### Selection by volume per atom within crystals that contain antimony

A search was undertaken among 12 crystals that contain antimony for a volume per atom of 14.4 Å³, within 0.7 Å³. Candidates are treated individually, with r2SCAN+rVV10 in VASP. The search can draw on the mean atomic mass, which is known for each candidate and listed below.

| candidate | structure | mean atomic mass (u) |
|---|---|---|
| SnSbBr | P3m1 | 107 |
| AlIn3Sb4 | P3m1 | 107 |
| ScSbTe2S | R3m | 91 |
| Al2B4Sb3N3 | Amm2 | 42 |
| In2BiSb3 | P-6m2 | 134 |
| LaSb | rock salt | 130 |
| HgSiSbN | P3m1 | 91 |
| Ag3Sb | Pmm2 | 111 |
| In2SbP | P-4m2 | 96 |
| Al3GaSbN3 | P3m1 | 39 |
| LaRu4Sb12 | Im-3 | 118 |
| TlSb2P3 | P-6m2 | 90 |

Among crystals that contain antimony, earlier results indicate that a higher mean atomic mass mostly goes with a larger volume per atom. The selection of candidates is guided accordingly. The first candidate is LaSb, whose volume per atom comes out as 34.9 Å³. Because the result is too high, a candidate with a lower mean atomic mass followed, namely Al3GaSbN3 with 39 u. The calculated value is 14.4 Å³. This crystal meets the requirement, and the search is accordingly closed.